The objective was a volume per atom of 24.039 Å³ (tolerance 0.007 Å³) for In2AgSn2 (I4/mmm), adjusted through the strain along [110] under uniaxial stress. Runs were done in VASP with PBEsol. Runs were restricted to -1, 0, +1 and +2 %.

The search started at 0 %, which gave 23.979 Å³. It was known that stretching a crystal usually gives it more volume. As the current value was too low, the search moved to +2 %, which gave 24.095 Å³.

A straight-line estimate through the last two results gave roughly +1.0 %. Rounded to the nearest available setting, +1 %, this yielded 24.037 Å³. That value lay within the tolerance, and the search was closed.